The question was what pressure brings the minimum direct gap of ZnTe (wurtzite) to 2.46 eV, give or take 0.01 eV. I searched for the answer with HSE06@PBE in GPAW. The structures themselves come from an earlier relaxation with PBEsol. Runs are possible only at 0, 1.5, 3 and 4.5 GPa.

I started at 0 GPa and got 2.23 eV. The value from my first run was too low, and that run had used the last setting available in that direction. That left one side only, so I tried 1.5 GPa and got 2.38 eV. A straight line through the last two runs reaches the target at about 2.3 GPa. The nearest setting I could use was 3 GPa, and it gave 2.46 eV. That falls within the tolerance, so I did not need further runs. It took three runs in all.